**Share of La replaced by Y as a control on the lattice parameter b of LaScO3 (Pnma)**

This search targets a lattice parameter b of 8.022 Å, within 0.008 Å, for LaScO3 (Pnma). The variable is the share of La replaced by Y, and PBEsol calculations in VASP supply each value. Runs are available at 0, 25, 50, 75 and 100 % and at no other settings.

The first run, at 100 %, gives 7.878 Å.

Because the opening run already sits at the end of the range and falls short of the target, the search can only continue in one direction. The next run uses 75 % and yields 7.922 Å.

A linear estimate places the target at about 18 %. Taking the nearest available setting, 25 %, we obtain 8.007 Å.

The last step goes the right way but not far enough, so the next run moves further, to 0 %, and gives 8.047 Å.

The neighbouring settings 0 % and 25 % give results on either side of 8.022 Å, but neither falls within the tolerance. The closer of the two is 25 %, with 8.007 Å. A straight line between the two results reaches the target at about 16 %.

The next table sets out each of these runs in the order in which they were performed.

\begin{tabular}{lr}
\hline
share replaced (\%) & b (Å) \\
\hline
100 & 7.878 \\
75 & 7.922 \\
25 & 8.007 \\
0 & 8.047 \\
\hline
\end{tabular}